## Looking through crystals of space group P-4m2 that contain phosphorus for a set lattice parameter a

Among 11 crystals of space group P-4m2 that contain phosphorus, we look for a lattice parameter a of 3.94 Å, within 0.03 Å. Calculations with AM05 in SIESTA handle one candidate at a time. We already know the mean atomic mass of all candidates. Here it is:

| candidate | mean atomic mass (u) |
|---|---|
| In2SbP | 95.6 |
| GaAlP2 | 39.7 |
| Al4AsP3 | 34.5 |
| Al2GaInP4 | 45.3 |
| GaBP2 | 35.6 |
| AlBP2 | 24.9 |
| In4AsP3 | 78.4 |
| AlInP2 | 50.9 |
| Ga2SbP | 73.0 |
| Al2SbP | 51.7 |
| YGaP2 | 55.1 |

In earlier results for crystals of space group P-4m2 that contain phosphorus, those with a higher mean atomic mass mostly had a larger lattice parameter a. This rule shapes which candidate comes next.

The first candidate is Al2SbP. Its lattice parameter a comes out at 4.13 Å.

That is too high, so the next candidate should have a lower mean atomic mass. The choice is GaBP2, whose mean atomic mass is 35.6 u. It gives 3.49 Å.

Drawing a straight line through the last two results suggests a mean atomic mass of about 46.9 u. Next is Al2GaInP4, which comes nearest with 45.3 u. It returns 3.95 Å.

The result falls within the tolerance. This is the crystal the search set out to find.